### Screening crystals that contain magnesium for a target volume per atom

Which of 16 crystals that contain magnesium has a volume per atom of 7.13 Å³, within 0.70 Å³? We calculate the volume per atom one candidate at a time with MACE-MPA-0 in MACE. The table below gives the known mean atomic mass of each candidate.

<table>
<tr><th>candidate</th><th>structure</th><th>mean atomic mass (u)</th></tr>
<tr><td>MgCuSO</td><td>Pmmm</td><td>33.98</td></tr>
<tr><td>Mg2FeH6</td><td>Fm-3m</td><td>12.28</td></tr>
<tr><td>Mg4SiSn</td><td>P4/mmm</td><td>40.67</td></tr>
<tr><td>Mg2Bi</td><td>antifluorite</td><td>85.86</td></tr>
<tr><td>MgSc2V2Cd</td><td>Cmmm</td><td>54.75</td></tr>
<tr><td>MgMnGe2N4</td><td>Cm</td><td>35.07</td></tr>
<tr><td>MgZnPt6O8</td><td>Pm-3</td><td>86.76</td></tr>
<tr><td>Mg2InPd</td><td>F-43m</td><td>67.46</td></tr>
<tr><td>Mg2CdAs2</td><td>P-4m2</td><td>62.17</td></tr>
<tr><td>MgAg2GeSe4</td><td>Aem2</td><td>78.57</td></tr>
<tr><td>LuMgHg2</td><td>Heusler</td><td>150.11</td></tr>
<tr><td>RbLaMg4As4</td><td>P2/m</td><td>62.13</td></tr>
<tr><td>MgNi3C</td><td>Pm-3m</td><td>42.48</td></tr>
<tr><td>Mg2SiH2O5</td><td>Imm2</td><td>15.87</td></tr>
<tr><td>MgZnCdO3</td><td>P1</td><td>41.68</td></tr>
<tr><td>MgPbS2</td><td>P3m1</td><td>73.91</td></tr>
</table>

Among crystals that contain magnesium, a higher mean atomic mass has mostly gone with a larger volume per atom in earlier results, which helped direct the search.

1. The first candidate is Mg2InPd, whose volume per atom comes out as 18.56 Å³.
2. To bring the result down, we choose a crystal with a lower mean atomic mass, Mg2SiH2O5 at 15.87 u, which gives 12.04 Å³.
3. The value exceeds the target, so the next candidate has a lower mean atomic mass. This is Mg2FeH6, with 12.28 u, and it gives 7.20 Å³.

This crystal therefore meets the target of 7.13 Å³, which completes the search after three runs.